The aim here is to identify, among 15 crystals that contain bromine, a crystal whose maximum zone-centre phonon frequency without LO shift equals 251.32 cm⁻¹ within 20.00 cm⁻¹. Candidates are calculated one after another with PBE+D3(BJ) in VASP. Previous calculations supply the following values of the mean nearest-neighbour distance for the candidates.

```
candidate	structure	mean nearest-neighbour distance (Å)
HgPBr	Cm	2.387
BiBr3	C2/m	2.885
AlAuBr4	Cmmm	2.551
MgBr2	CdI2 type	2.670
CuAuBr2	P-4m2	2.700
Zn2BrN	P3m1	2.091
LiAlBr4	Cmmm	2.507
CaHBr	P4/nmm	2.535
Zn2BrCl3	P3m1	2.501
CdSnBr6	R3	2.668
MgIBr	P3m1	2.770
Mg2IBr3	P3m1	2.721
AgAsBr4	C2/m	2.696
InBrO	Pmmn	2.333
ZrAsBr	P3m1	2.686
```

Among crystals that contain bromine, a larger mean nearest-neighbour distance has in earlier results mostly gone together with a lower maximum zone-centre phonon frequency without LO shift. The search draws on this tendency. For Zn2BrN, the first candidate, the calculation yields 585.49 cm⁻¹. Since the value exceeds the target, the next candidate should have a larger mean nearest-neighbour distance. The choice falls on HgPBr (2.387 Å), which gives 332.02 cm⁻¹. The last two results, joined by a straight line, point to a mean nearest-neighbour distance of about 2.481 Å. This is best matched among the remaining candidates by Zn2BrCl3 (2.501 Å), for which the value is 266.75 cm⁻¹. This crystal is therefore the one sought, and the search ends.